Among 10 crystals of 5 elements, the task is to find one with a formation energy of -0.465 eV/atom, within 0.090 eV/atom. The formation energy is calculated with r2SCAN in VASP 6.6.1, one candidate at a time. The following table gives the mean nearest-neighbour distance of the candidates, based on earlier calculations.

```
candidate              mean nearest-neighbour distance (Å)
BaLiLaTeO6 (F-43m)                                    2.11
AlGaInAsP2 (Cm)                                       2.41
TaNbW2C2N2 (Pmm2)                                     2.21
ZnBeCdHgS4 (Cm)                                       2.30
GaAuHg2Se3S (Cm)                                      2.44
Ti2Ta2NbVC6 (Amm2)                                    2.14
Al3Ga2In5Sb6As4 (Pm)                                  2.62
BaSrZrTiO6 (P4_2/mmc)                                 2.16
RbZn2BO3F2 (R32)                                      1.77
Ti4NbW2MoSi8 (Amm2)                                   2.58
```

Since earlier results for crystals of 5 elements mostly pair a larger mean nearest-neighbour distance with a higher formation energy, the mean nearest-neighbour distance of each candidate serves as a guide to its formation energy.

A first calculation for Ti2Ta2NbVC6 gives a formation energy of -0.813 eV/atom.

Since the value is too low, the next choice is TaNbW2C2N2, with a larger mean nearest-neighbour distance of 2.21 Å. The result is -0.755 eV/atom.

A linear estimate puts the target at a mean nearest-neighbour distance of about 2.56 Å. Of the remaining crystals, Ti4NbW2MoSi8 comes closest with 2.58 Å, and its calculation gives -0.328 eV/atom.

A straight line through the last two results puts the target at a mean nearest-neighbour distance of about 2.46 Å. Of the candidates left, GaAuHg2Se3S comes nearest, at 2.44 Å, and it gives -0.322 eV/atom.

Contrary to the rule of thumb, GaAuHg2Se3S moved the result further from the target. This shows that the mean nearest-neighbour distance is not all that matters. We continue. Since the value is too high, the next choice is AlGaInAsP2, with a smaller mean nearest-neighbour distance of 2.41 Å. The result is -0.497 eV/atom.

This is the crystal the search was looking for.